## Search over biaxial strain in the (100) plane for a target mean nearest-neighbour distance in YTaO4 (P2/c)

For YTaO4 (P2/c), the biaxial strain in the (100) plane was sought at which the mean nearest-neighbour distance equalled 1.988 Å to within 0.001 Å. All runs used MACE-MPA-0 in MACE. The calculations could be set up at -3, -1.5, 0, +1.5 and +3 % and at no other settings.

The first run, at 0 %, gave 1.993 Å. The last result was too high. The next setting, -3 %, was chosen on the side indicated by the fact that stretching a crystal usually moves its atoms apart. It gave 1.983 Å. A linear estimate from the last two results put the target at about -1.5 %. The run was made at -1.5 %, the closest setting, and gave 1.988 Å. That value lay within the tolerance, and the search was closed.

A complete log of the runs, in order of execution, follows.

```
strain (%)  mean nearest-neighbour distance (Å)
0                                         1.993
-3                                        1.983
-1.5                                      1.988
```